We sought, among 11 crystals that contain aluminium, a crystal with a formation energy of -0.804 eV/atom to within 0.090 eV/atom. Candidates were calculated one after another with PBE using CP2K 2026.2. Values of the mean nearest-neighbour distance from earlier calculations are collected for all candidates in the following table.

| candidate | structure | mean nearest-neighbour distance (Å) |
|---|---|---|
| Al5CoAg | Cm | 2.564 |
| Al4AsP3 | I2_12_12_1 | 2.400 |
| Al2Ni3P | R-3m | 2.367 |
| Al2PN | P3m1 | 2.038 |
| Al12BiSb2As3P6 | P1 | 2.442 |
| Al2PCl | R-3m | 2.625 |
| Al2MoO6 | P4_2/mnm | 1.902 |
| LaAlNi | P-62m | 2.794 |
| Al4RuOs | C2/m | 2.609 |
| AlB3Bi2As2 | Cm | 2.220 |
| AlBO3 | R-3c | 1.503 |

Earlier results for crystals that contain aluminium show that those with a larger mean nearest-neighbour distance mostly have a higher formation energy. This trend was used to guide the choice among the candidates.

The search started with AlB3Bi2As2, whose formation energy comes out as 0.457 eV/atom. To lower the result, we selected a crystal with a smaller mean nearest-neighbour distance: Al2MoO6, at 1.902 Å. Its calculation yields -2.439 eV/atom. Fitting a straight line to the last two points, the target corresponds to a mean nearest-neighbour distance near 2.082 Å. Al2PN, at 2.038 Å, is the nearest candidate left and yields -0.710 eV/atom. The search concluded without a match. On the basis of the results obtained and the rule that guided the selection, the desired crystal should have a mean nearest-neighbour distance between 1.902 Å and 2.038 Å, but none of the untried candidates falls within this interval. The closest result was that of Al2PN, at -0.710 eV/atom.